For MnFeNiPt (Pmmm), I look for the biaxial strain in the (010) plane that brings the volume per atom to 12.845 Å³, with a tolerance of 0.008 Å³. Each run is a SevenNet-l3i5 calculation in SevenNet 0.13.0. The settings at which I am able to carry out runs are 0, +0.8, +1.6 and +2.4 %.

I start with a run at +1.6 % and obtain 12.788 Å³. My result is too low at this point. Since stretching a crystal usually gives it more volume, the next setting should be +2.4 %. It gives 12.841 Å³. That is close enough to the target of 12.845 Å³, and I stop after two runs.